Solution sheet: thickness of a film with (001) faces and the surface energy of ZrSi2 (Cmcm)

The target is a surface energy of 1.72 J/m² for ZrSi2 (Cmcm), within 0.01 J/m². The setting to vary is the thickness of a film with (001) faces. Each run uses SevenNet-0 in SevenNet. Runs are possible only at 3.7, 5.5, 7.4 and 9.2 Å.

The first run is at 3.7 Å. It gives 1.77 J/m².

The first run sat at an end of the range. Its value was too high. So only the settings on one side are left. We try 7.4 Å next and get 1.72 J/m². This is within the tolerance of the target value. We stop here after two runs.